Calculations with r2SCAN+D3(BJ) in the unnamed plane-wave code are made for one candidate after another, to find which of 9 films that contain tellurium has an ionisation energy of 4.955 eV within 0.040 eV.

Earlier calculations give the band gap of each candidate, listed below.

| candidate | crystal structure | film | band gap (eV) |
|---|---|---|---|
| GaHgSbTe(11-20) | R3m | 11.1 Å | 0.9 |
| MgZnHgTe3(100) | Imm2 | 11.2 Å | 1.6 |
| MgZn2Te3(100) | Imm2 | 10.9 Å | 2.4 |
| MgHgTe2(110) | I-42d | 13.7 Å | 1.7 |
| Ag2GeTeS2(010) | Imm2 | 17.8 Å | 0.5 |
| Sr5TeSe4(001) | I4/m | 12.6 Å | 2.6 |
| Zn5Be15Te2S18(11-20) | – | 9 Å, Te at the surface | 2.9 |
| Zn2BeTeSe2(11-20) | P3m1 | 6.0 Å | 2.2 |
| Zn4CdTe4Se(100) | Imm2 | 4.3 Å | 2.7 |

Earlier results for films that contain tellurium show that those with a larger band gap mostly have a higher ionisation energy. This guides the choice of candidates.

The search begins with MgZn2Te3(100). Its ionisation energy is calculated as 5.602 eV. The result exceeds the target, so the search turns to a smaller band gap. With GaHgSbTe(11-20), whose band gap is 0.9 eV, the value is 4.944 eV. This matches the target of 4.955 eV within the tolerance, so the search is complete.